To find the pressure that gives CO2 (Pnma) a lattice parameter b of 4.8474 Å (within 0.0200 Å), we ran a series of rev-vdW-DF2 calculations in CP2K. Only the settings 0, 1, 2, 3 and 4 GPa can be used here, so any value in between has to be judged from these runs.

At 0 GPa, the result is 5.2318 Å. The current value is too high, and pressure usually shortens the lattice parameters. This points to 1 GPa as the next setting. The run gives 5.0623 Å. The last two runs suggest, by a straight line, a setting of about 2.3 GPa. At 2 GPa, the closest available, the result is 4.9754 Å. Right direction, not far enough. At 3 GPa, further along, we get 4.8576 Å. That meets the target within the tolerance, which ends the search after four runs.